For Mg3Zn2O5 (R-3m), what pressure gives a minimum direct gap of 3.137 eV within 0.010 eV? Calculations with r2SCAN+rVV10, done in the unnamed plane-wave code, will tell us. The calculations can only be run at the following settings: 0, 2, 4 and 8 GPa.

We begin at 4 GPa and obtain 3.268 eV. This is too high, and a single run does not tell us which way to go. So we make a second run, at 2 GPa, which gives 3.206 eV. The last two runs define a straight line, and it meets the target at about -0.2 GPa. Since 0 GPa is the nearest setting we can use, we run there and find 3.141 eV. This result meets the target within the tolerance, so we stopped the search at this point.